The task is to pick, from 11 crystals that contain silicon, a crystal whose minimum direct gap is 4.471 eV, give or take 0.200 eV. Each candidate is calculated in turn with LDA, using PySCF 2.15.1. The crystal structures used here were relaxed beforehand with a different method, PBE.

Before we start, it helps to look at the known mean atomic mass of each candidate, listed below.

| candidate | structure | mean atomic mass (u) |
|---|---|---|
| Ru2SiGe | P2_1 | 75.71 |
| HfTiSi2O8 | I-4m2 | 34.21 |
| SiSn | zinc blende | 73.40 |
| SiC | zinc blende | 20.05 |
| SiO2 | P4_12_12 | 20.03 |
| Si2GeN4 | P2_1/m | 26.40 |
| Si3Ge5 | P3m1 | 55.93 |
| SiO2 | Fd-3m | 20.03 |
| Cs3La3Si2Br4 | Cc | 99.27 |
| K2Si2Sn2O7 | P-3m1 | 37.21 |
| SiC | wurtzite | 20.05 |

Let us use what is already known about crystals that contain silicon. For these crystals, earlier results show that a higher mean atomic mass mostly comes with a smaller minimum direct gap, and this helps us decide which candidate to try.

1. We start with Ru2SiGe, whose minimum direct gap comes out as 0.283 eV.
2. Too low, so next comes Si2GeN4 with a lower mean atomic mass of 26.40 u, giving 3.695 eV.
3. Since the value is too low, a crystal with a lower mean atomic mass is chosen next. This is SiO2 (P4_12_12), with 20.03 u, and it gives 6.654 eV.
4. The result is above the target. Moving to a higher mean atomic mass leads to SiC (zinc blende), whose mean atomic mass is 20.05 u. The calculation gives 4.560 eV.

Because this result is within the tolerance, this crystal is the one we were looking for.